Among 11 crystals that contain silicon, we seek one with a minimum direct gap of 1.048 eV within 0.200 eV. The minimum direct gap is calculated for one candidate at a time with LDA in PySCF 2.15.1. The crystal structures were relaxed beforehand with PBEsol. For every candidate, the mean atomic mass is available beforehand and is summarized in the table.

| candidate | structure | mean atomic mass (u) |
|---|---|---|
| TiSiO4 | Cmmm | 23.3 |
| Si3N4 | P6_3/m | 20.0 |
| ZrSiC2 | R3m | 35.8 |
| Si14GeSn | P-42m | 36.5 |
| SiPb2Se4 | P2_1/c | 108.3 |
| SiO2 | I-42d | 20.0 |
| SiGe | wurtzite | 50.4 |
| Si2GeN4 | P2_1/m | 26.4 |
| Si3Sn | R3m | 50.7 |
| SiO2 | P4_12_12 | 20.0 |
| CdSiAs2 | I-42d | 72.6 |

As earlier results for crystals that contain silicon show, candidates whose mean atomic mass is higher usually have a minimum direct gap that is smaller. The search is steered by this trend.

1. For the first candidate, Si2GeN4, the calculation yields 3.855 eV.
2. This result is too high, so a crystal with a higher mean atomic mass is chosen next: Si3Sn, with a mean atomic mass of 50.7 u. It gives 0.340 eV.
3. The linear estimate based on the preceding two results gives a mean atomic mass of roughly 45.8 u. We therefore calculate SiGe (50.4 u), the closest remaining candidate, and obtain 0.460 eV.
4. The result being too low, the search proceeds to Si14GeSn, whose mean atomic mass of 36.5 u is lower. It returns 0.419 eV.
5. For Si14GeSn, the value departed from the target against expectation, so the mean atomic mass alone does not determine the outcome. The search proceeds nonetheless. With the result too low, ZrSiC2 is selected for its lower mean atomic mass (35.8 u). Its calculated value is 0.942 eV.

With this result, the desired crystal has been found after five runs in total.